Using HSE06@PBE in GPAW, we search for the thickness of a hydrogen-capped film with (110) faces that brings the minimum direct gap of SiGe (zinc blende) to 2.818 eV, accepting any result within 0.070 eV. The crystal structures were relaxed beforehand with PBEsol, a different method from the one used for these values. The setup allows runs at 3.9, 7.9, 11.8 and 15.7 Å only, and nothing in between.

The first run, at 15.7 Å, gives 1.448 eV. The first run already used the setting at the end of the range, and its value came out too low. Only settings on one side remain, so the next run used 11.8 Å, which gave 1.564 eV. The last step went the right way but not far enough, so the next run is at 7.9 Å, further on. It gives 1.845 eV. We are closer but not there yet, so we continued in the same direction to 3.9 Å. It gives 2.863 eV. This lies close enough to the target value of 2.818 eV, so no further runs are needed.